We look for the biaxial strain in the (001) plane at which Mg3ZnO4 (Pm-3m) has a minimum direct gap of 4.19 eV. A deviation of up to 0.02 eV is accepted. The calculations use SCAN in VASP 6.6.1. The only settings that can be computed are -1.6, -0.8, 0, +0.8 and +1.6 %.

A first calculation at 0 % yields 4.29 eV.

The value so far is too high. The direction of change is not yet known. A run at +1.6 % is made to find it. It gives 4.07 eV.

By a linear estimate, the target lies at about +0.73 %. We take the nearest available setting, +0.8 %. The result is 4.18 eV.

The result falls inside the tolerance. The search is complete.